### A crystal with a chosen density of states near the Fermi level among crystals that contain niobium

Among 14 crystals that contain niobium, one with a density of states near the Fermi level of 0.51 states/eV per atom is sought. The tolerance is 0.04 states/eV per atom. Candidates are calculated one after the other with PBEsol in Quantum ESPRESSO.

For each candidate, the volume per atom is known from previous calculations. The table collects these values.

```
candidate                  volume per atom (Å³)
Hf3Nb3C4 (P3m1)                          13.838
TiNb (Pmm2)                              17.141
NbZn3 (Cu3Au type)                       14.499
SrNbO3 (cubic perovskite)                12.982
Ta2Nb2Mo2C3 (C2/m)                       13.193
NbWMo5 (Fmm2)                            15.625
Ta2NbRu3 (P4/mmm)                        15.567
Nb4CN3 (Cmmm)                            10.652
TaNbMo2 (Cmm2)                           16.317
HfNb (P2_1/m)                            19.438
Nb2VN3 (P-3m1)                            9.827
ZrNb4N5 (R-3m)                           10.722
TiNbS4 (R-3m)                            15.866
Hf2Nb2VN5 (I4/mmm)                       10.541
```

Earlier results for crystals that contain niobium show a trend. Those with a larger volume per atom mostly have a higher density of states near the Fermi level. This guides the choice. The rule applies only to crystals that contain niobium.

The search starts with ZrNb4N5. The result is 0.43 states/eV per atom. The value falls short. A larger volume per atom should help. SrNbO3 has 12.982 Å³ and gives 0.23 states/eV per atom. For SrNbO3, the value went the wrong way. The rule of thumb failed here. The volume per atom alone does not decide. The search continues. Since the result falls short of the target, NbWMo5 follows, with a larger volume per atom of 15.625 Å³, and yields 0.52 states/eV per atom. That is the crystal looked for. No further candidates are needed.